Which of 11 crystals that contain zinc has a band gap of 2.9 eV, within 0.1 eV? We calculate the band gap with LDA in GPAW, one candidate at a time.

Earlier calculations give the formation energy of each candidate, as the following table lists.

| candidate | structure | formation energy (eV/atom) |
|---|---|---|
| ZnAg | R-3m | -0.043 |
| ZnSiN2 | P-6m2 | 0.099 |
| Zn8Cd2Te3Se4S3 | Pm | -0.590 |
| LiZnAs | half-Heusler | -0.520 |
| Zn4TeSe2S | Pm | -0.623 |
| MgZnTe2 | R3m | -0.594 |
| Sr3CaZn2W2O12 | P1 | -2.829 |
| ZnCd3TeSe2S | Cm | -0.538 |
| MgZnO2 | Fd-3m | -2.326 |
| ZnSiP2 | I-42d | -0.332 |
| SrZnSbF | P4/nmm | -1.883 |

The choice of the next candidate follows a trend seen in earlier results for crystals that contain zinc: a higher formation energy mostly comes with a smaller band gap.

A first calculation, for SrZnSbF, returns 0.0 eV. The value lies below the target. We therefore choose Sr3CaZn2W2O12, with a lower formation energy of -2.829 eV/atom, and obtain 3.0 eV. This crystal matches the target 2.9 eV and ends the search after two runs.